The in-plane stress of NaAlSi2O6 (C2/c) as a function of biaxial strain in the (001) plane: search for the target value

At which biaxial strain in the (001) plane does the in-plane stress of NaAlSi2O6 (C2/c) come to −1.835 GPa, within 0.400 GPa? This is answered by PBE calculations carried out in VASP. Runs are restricted to -1.5, -0.75, +0.75 and +1.5 %, and no other settings can be used.

The calculation at −1.5 % yields −4.062 GPa. It is known that more stretching needs more tensile stress. With the current value too low, −0.75 % was therefore chosen next, and −1.972 GPa was obtained. With this, −1.835 GPa is matched within the tolerance after two runs, and the search is closed.